This workflow looks for the strain along [11-20] under uniaxial stress that brings the volume per atom of BN (P6_3/mmc) to 9.17 Å³, with a tolerance of 0.01 Å³. The calculations use GFN1-xTB in tblite. Only the settings -3, -2, -1 and 0 % can be computed.

The first run, at 0 %, gives 9.19 Å³.

Because stretching a crystal usually gives it more volume, and the value so far is too high, the workflow moves to −1 %. This run gives 9.13 Å³. The target of 9.17 Å³ lies between the results for −1 % and 0 %, which are neighbouring settings, but neither result is within the tolerance. The closest is 0 %, with 9.19 Å³. A straight line between the two results reaches the target at about −0.3 %.